Locating the share of Pb replaced by Sr at which PbO (P4/nmm) attains a given density

For PbO (P4/nmm), the question is which share of Pb replaced by Sr brings the density to 6.869 g/cm³, within 0.200 g/cm³. This is answered by calculations with rVV10 in the unnamed code. Runs are limited to 0, 25, 50 and 75 %, and no intermediate settings are available.

At 0 %, the starting point, the result is 8.917 g/cm³.
A value that is too high at the outermost setting leaves only one direction for the search. The next run therefore used 50 %, and the value obtained was 7.307 g/cm³.
The last two results define a straight line that meets the target at about 64 %. At 75 %, the nearest setting available, the value is 6.173 g/cm³.
None of the available settings gives a result within the tolerance of the target value. The target, 6.869 g/cm³, lies between the results for 50 % and 75 %, which are adjacent settings. The closest result is 7.307 g/cm³, for 50 %, and a straight line between the two results meets the target at about 60 %.